A Young's modulus of 176.7 GPa, to within 6.0 GPa, is the aim of a search among 14 crystals that contain potassium. Candidates are calculated one at a time with PET-OMat-S in UPET 0.3.1.

For each candidate, the mean nearest-neighbour distance from earlier calculations is shown in the table.

```
candidate,structure,mean nearest-neighbour distance (Å)
KNaTe,P4/nmm,3.288
KNbCdWO6,F-43m,2.181
K2IrMoO6,P4/mmm,2.114
Cs5KZnSe4,Cc,3.102
K3NaAg8,P3m1,3.074
KBa2PCl2,P-6m2,3.216
K2WO4,spinel,2.095
KZnF3,cubic perovskite,2.236
K2Pb3Bi,R-3m,3.521
K4CdP2,R-3m,2.937
KLaTeS,R3m,3.124
RbKCu2F6,Fm-3m,2.224
KPtS6I,P-31c,2.491
KHf2BiO6,Amm2,2.146
```

It is known from earlier results for crystals that contain potassium that the Young's modulus is mostly lower when the mean nearest-neighbour distance is larger. The search is directed accordingly.

The first candidate is K2IrMoO6, for which a Young's modulus of 240.9 GPa is obtained. The value lies above the target. The next candidate, KPtS6I, has a larger mean nearest-neighbour distance (2.491 Å) and yields 21.0 GPa. A straight line through the last two results places the target at a mean nearest-neighbour distance of about 2.224 Å. Of the remaining candidates, RbKCu2F6 comes nearest (2.224 Å) and gives 82.7 GPa. The value lies below the target. The next candidate, KHf2BiO6, has a smaller mean nearest-neighbour distance (2.146 Å) and yields 180.1 GPa. This crystal is therefore the one sought, and the search is ended.